Which of 9 crystals that contain indium has a volume per atom of 14.486 Å³, within 0.600 Å³? The search answers this by calculating one candidate at a time with PW91 in SIESTA.

For every candidate, the mean atomic mass is already known. It is given in the table below.

| candidate | mean atomic mass (u) |
|---|---|
| AlIn2SbP2 (I-4m2) | 73.4 |
| In4Ni3Pt (R3) | 103.8 |
| In2SN (R-3m) | 68.9 |
| InNiCuPd (F-43m) | 85.9 |
| AlInO3 (R-3c) | 38.0 |
| LiHf2InO6 (Pmm2) | 57.5 |
| AlGaIn2O6 (P-6m2) | 42.2 |
| InTlSeS (P4/mmm) | 107.6 |
| AlInSbP (P3m1) | 73.6 |

Within crystals that contain indium, the volume per atom is mostly larger where the mean atomic mass is higher. This rule from earlier results directs the search.

AlIn2SbP2 is calculated first. It gives 27.482 Å³.

The result is too high. So the search turns to a lower mean atomic mass. The choice is AlGaIn2O6, at 42.2 u. Its result is 11.803 Å³.

This result is too low. A crystal with a higher mean atomic mass is therefore next. This is LiHf2InO6, with a mean atomic mass of 57.5 u. It gives 14.619 Å³.

This is within the tolerance. This crystal is the one sought.